**Adjusting the band gap of LiF (rock salt) by pressure**

At which pressure does LiF (rock salt) attain a band gap of 13.879 eV, within a tolerance of 0.060 eV? Calculations with G0W0@PBE in VASP are used to answer this. Prior to these calculations, all structures were relaxed with r2SCAN. Calculations are available only at the following settings: 0, 2.5, 5, 7.5 and 10 GPa.

A first calculation is carried out at 0 GPa. It gives 13.742 eV.

With the first run placed at the limit of the range and its value below the target, the choice of direction is fixed. The workflow proceeds to 2.5 GPa, for which the result is 14.049 eV. The workflow reports no setting within the tolerance. The target of 13.879 eV falls between the results for the adjacent settings 0 GPa and 2.5 GPa. The smaller deviation occurs at 0 GPa, which gives 13.742 eV, and a straight-line interpolation between the two results reaches the target at about 1.1 GPa.